Candidate by candidate, PBEsol calculations in GPAW 26.7.0 test 12 films with (10-10) faces for an electron affinity within 0.090 eV of 3.361 eV. Earlier work has calculated the band gap for all candidates. The table lists them.

```
candidate	crystal structure	film	band gap (eV)
LiAgCl2(10-10)	R-3m	6.5 Å	1.262
RbZnBr3(10-10)	P6_3/mmc	12.7 Å	3.192
SiGe5C6(10-10)	P31m	9.5 Å	0.361
GeSn(10-10)	wurtzite	3.7 Å, H-capped	1.301
Cd3Hg3TeSe2S3(10-10)	P31m	19.3 Å	0.443
K2GeF6(10-10)	P-3m1	4.9 Å	5.891
AlAs(10-10)	wurtzite	10.4 Å	1.484
Sn2PbSe2S(10-10)	P-3m1	10.9 Å	0.207
BaNaBi(10-10)	P-62m	14.8 Å	0.373
PbSnS2(10-10)	R-3m	7.1 Å	0.707
KAgBr2(10-10)	P-3m1	11.0 Å	2.064
SiSn(10-10)	P-3m1	3.7 Å, H-capped	1.518
```

For films with (10-10) faces, earlier results link the two properties in opposite directions: where the band gap is larger, the electron affinity is mostly smaller. That pattern steers the search.

The search starts with SiGe5C6(10-10). Its electron affinity is 4.227 eV. That is too high, so we pick a crystal with a larger band gap: SiSn(10-10), with 1.518 eV. It gives 3.352 eV. This is the crystal the search is after, found after two runs.